Objective: find the share of Si replaced by Sn at which the shear modulus of Si (diamond) reaches 26 GPa, within 2 GPa. Method: SevenNet-l3i5 calculations in SevenNet. The set of permitted settings is 0, 37.5, 62.5, 75 and 100 %. Runs outside this set are not possible.

At 62.5 %, the first result is 21 GPa. The result is below the target. A second run at 100 % is needed to see which way to go, and it gives 6 GPa. Reversing direction, the run at 37.5 % gives 27 GPa. This is within tolerance of the target, and the search ends.